Search among crystals that contain gold for a given maximum zone-centre phonon frequency without LO shift

A crystal with a maximum zone-centre phonon frequency without LO shift of 310.77 cm⁻¹ (tolerance 10.00 cm⁻¹) is sought among 14 crystals that contain gold. Each candidate is calculated in turn, using PBE+D3(BJ) in the unnamed plane-wave code. The mean atomic mass, already known, is listed for each candidate:

```
candidate   structure  mean atomic mass (u)
InAuF4           Cmmm                  64.6
AuBiBr4          Cmmm                 120.9
GaAuS2          P-6m2                  82.7
K2AuF5           Cmcm                  46.3
Li3AgAuCl5       Imm2                  50.3
AlAuF4           Cmmm                  50.0
Au2IF            Amm2                 135.0
Au2IBr           Amm2                 150.2
Li3AgAuBr5       Imm2                  72.5
Au2BrCl        I4_1md                 127.3
AuBr         P4_2/ncm                 138.4
ScAuF4           Cmmm                  53.0
Au2ICl           Amm2                 139.1
Au2IBr         I4_1md                 150.2
```

Among crystals that contain gold, earlier results indicate that a higher mean atomic mass mostly goes with a lower maximum zone-centre phonon frequency without LO shift. The choice of candidates was guided by this.

The search begins with Au2BrCl, which gives 298.67 cm⁻¹. Since the result is too low, AuBiBr4 follows, its mean atomic mass being lower at 120.9 u. It gives 172.55 cm⁻¹. AuBiBr4 does not follow the rule of thumb: its result moved away from the target. Factors besides the mean atomic mass matter. Search continued. Since the result is too low, GaAuS2 follows, its mean atomic mass being lower at 82.7 u. It gives 317.25 cm⁻¹. The result for GaAuS2, 317.25 cm⁻¹, is within tolerance. Three runs were needed.